The question here is at which strain along [001] under uniaxial stress the volume per atom of TiWSi2 (Imm2) reaches 14.35 Å³, within 0.01 Å³, and calculations with PBEsol in VASP 6.6.1 are used to answer it. It should be kept in mind that the available settings are restricted to -1, -0.5, 0, +0.5 and +1 %, and no calculation can be performed between or beyond them.

A first calculation at 0 % yields 14.42 Å³. It is known that stretching a crystal usually gives it more volume. With the current value too high, this fixes the side on which the search must continue, and the run with -0.5 % returned 14.39 Å³. The last two runs, joined by a straight line, suggest that the target is reached at about -1.17 %. We therefore take -1 %, the nearest setting, and obtain 14.35 Å³. With 14.35 Å³ at -1 %, the target of 14.35 Å³ is met, and the search ends after three runs.